For MoN (NiAs type), the biaxial strain in the (0001) plane giving a Fermi velocity of 7.010 ×10⁵ m/s within 0.004 ×10⁵ m/s is sought by calculation (PBEsol, VASP 6.6.1). The calculations can be done at -0.5, 0, +0.5 and +1 % and at no other settings.

At 0 % the first run gives 6.999 ×10⁵ m/s.

Result too low, direction unknown from one point. Run at +1 % gives 6.933 ×10⁵ m/s.

Direction reversed: run at -0.5 %, giving 7.017 ×10⁵ m/s.

-0.5 % and 0 % are adjacent settings. The target 7.010 ×10⁵ m/s lies between their results, but neither is within tolerance. Closest: -0.5 %, with 7.017 ×10⁵ m/s. Linear interpolation between the two reaches the target at about -0.31 %.